Density of states near the Fermi level among films that contain tantalum

The task is to identify which of 11 films that contain tantalum has a density of states near the Fermi level within 0.02 states/eV per atom of 0.67 states/eV per atom, calculating the density of states near the Fermi level with PBEsol in the unnamed code for one candidate at a time. For each candidate, the mean nearest-neighbour distance is known from earlier calculations:

```
candidate	crystal structure	film	mean nearest-neighbour distance (Å)
TaW3Mo(010)	Fmm2	9.0 Å	2.69
TiTaAl4(010)	Amm2	3.9 Å	2.73
TaAl3(100)	I4/mmm	15.3 Å	2.69
TaMoN(110)	P4/nmm	6.5 Å	2.12
TaNb3C4(11-20)	R-3m	7.9 Å	2.14
TaAlCo2(110)	Heusler	6.2 Å	2.47
TaW2Si6(100)	C2/m	11.9 Å	2.57
Ti2TaBi(110)	P4/mmm	9.8 Å	2.76
TaSiC2(11-20)	R3m	9.6 Å	1.91
Ta2V3CN4(110)	I4/mmm	6.3 Å	2.01
TaNb4Ru5(100)	C2/m	13.2 Å	2.58
```

Within films that contain tantalum, earlier results link a larger mean nearest-neighbour distance to a higher density of states near the Fermi level in most cases. Candidates are chosen with this in mind.

The first candidate is TiTaAl4(010), with a density of states near the Fermi level of 0.71 states/eV per atom. To bring the value down, TaW3Mo(010) is chosen for its smaller mean nearest-neighbour distance of 2.69 Å. It yields 0.72 states/eV per atom. The result for TaW3Mo(010) moved away from the target, against the rule of thumb, so the mean nearest-neighbour distance is not all that counts. The search continues. Since the value is above the target, the next candidate has a smaller mean nearest-neighbour distance: TaNb4Ru5(100) at 2.58 Å, giving 0.68 states/eV per atom. With this result the crystal in question is found, after three runs.